Which of 12 crystals of space group P3m1 that contain carbon has a density of states near the Fermi level of 0.91 states/eV per atom, within 0.03 states/eV per atom? We answer this by calculating the density of states near the Fermi level of one candidate after another with revTPSS in VASP 6.6.1. Below, each candidate is listed with its known mean atomic mass.

```
candidate   mean atomic mass (u)
HfTiPC                        67
HfW2CN2                       98
HfTaC                        124
TaVC                          81
HfTiCN                        63
ZrTaC                         95
Si5C                          25
Si3C                          24
TaNbC                         95
HfTiMo2CN3                    59
HfTiAsC                       78
TaWSi2C4                      59
```

Earlier results for crystals of space group P3m1 that contain carbon show that those with a higher mean atomic mass mostly have a higher density of states near the Fermi level. This guides the choice of candidates.

1. We start with TaNbC, which gives 0.28 states/eV per atom.
2. Being below the target, the result calls for a higher mean atomic mass. The next candidate, HfTaC at 124 u, gives 0.92 states/eV per atom.

This crystal is therefore the one sought, found after two runs.